To find the biaxial strain in the (100) plane that gives SnPb7Se4S4 (Cmmm) a mean nearest-neighbour distance of 3.013 Å (within 0.002 Å), I ran CP2K 2026.2 with PBE at several settings. Keep in mind that the settings are limited to -1.5, -1, -0.5 and 0 %.

The first run, at −0.5 %, gave 3.027 Å. So far the value is too high. Since stretching a crystal usually moves its atoms apart, the next setting should be −1.5 %. It gives 3.008 Å. The runs at −1.5 % and −0.5 % bracket the target. Next was −1 %, in between. That gave 3.020 Å. Between −1.5 % and −1 % there is no other setting. The target of 3.013 Å is between their results, yet neither is within the tolerance. So I stop here. The closest is −1.5 %, at 3.008 Å. Interpolating gives about −1.29 %.

All runs are in the table below, first to last.

```json
[
  {"strain (%)": -0.5, "mean nearest-neighbour distance (Å)": 3.027},
  {"strain (%)": -1.5, "mean nearest-neighbour distance (Å)": 3.008},
  {"strain (%)": -1, "mean nearest-neighbour distance (Å)": 3.020}
]
```